**Looking for the right formation energy among crystals of three elements**

The task is to find, among 9 crystals of three elements, a crystal whose formation energy is -0.548 eV/atom within 0.040 eV/atom. We use r2SCAN+D3(BJ) in the unnamed code and calculate one candidate after the other.

For each candidate, the volume per atom is known from earlier calculations, as shown in the table.

| candidate | volume per atom (Å³) |
|---|---|
| TaMo4Se10 (P1) | 20.56 |
| ScB2N3 (R32) | 11.33 |
| MgSn5O6 (Pmm2) | 17.17 |
| Sn4TeS7 (Fmm2) | 27.39 |
| BiTeBr (P6_3mc) | 35.26 |
| ZrHfO4 (Pmmn) | 11.10 |
| InCuSe2 (I-42d) | 24.16 |
| Lu2GeTe (I-42d) | 34.97 |
| HfTiS6 (Pm) | 19.44 |

We pick candidates with one trend in mind. In earlier results for crystals of three elements, a larger volume per atom mostly came with a higher formation energy. Our first run is for ScB2N3, which gives -0.966 eV/atom. We need a higher result, which points to a larger volume per atom. MgSn5O6, with 17.17 Å³, gives -1.575 eV/atom. Unexpectedly, MgSn5O6 lands further from the target than before. The volume per atom alone does not decide the result. We keep searching. We need a higher result, which points to a larger volume per atom. Sn4TeS7, with 27.39 Å³, gives -0.438 eV/atom. Fitting a straight line through the last two results, the target lies near a volume per atom of 26.40 Å³. So we try InCuSe2, with a volume per atom of 24.16 Å³, and obtain -0.535 eV/atom. That is close enough to the target of -0.548 eV/atom, so the search ends with this crystal after four runs.